### Picking from crystals of space group Immm the crystal closest to a target formation energy

Which of these 10 crystals of space group Immm has a formation energy of -0.4502 eV/atom, within 0.0600 eV/atom? We find out by calculating one candidate after another with PBE in GPAW 26.7.0. The table lists the volume per atom of every candidate, taken from earlier calculations.

```
candidate  volume per atom (Å³)
TaNb2CN2                  10.93
ZrSiGe2O8                 10.24
Sn3Se2S                   26.72
ZrTa2C3                   11.73
TiTa2C3                   10.91
Ta2NbC3                   11.22
Mg2CuO3                    9.68
Si3SnO8                    9.21
HfTa2C3                   11.62
Mg4CdO5                   10.51
```

Earlier results on crystals of space group Immm link the two properties. Where the volume per atom is larger, the formation energy is mostly higher as well, and this guides which candidate to try.

The first crystal calculated is TaNb2CN2. Result: -0.8761 eV/atom. Since that is too low, we pick a crystal with a larger volume per atom, namely ZrTa2C3 at 11.73 Å³. It gives -0.7811 eV/atom. Below target. Next is Sn3Se2S, with a larger volume per atom of 26.72 Å³. Result: -0.4149 eV/atom. That matches the target of -0.4502 eV/atom, so this crystal is the one, found after three runs.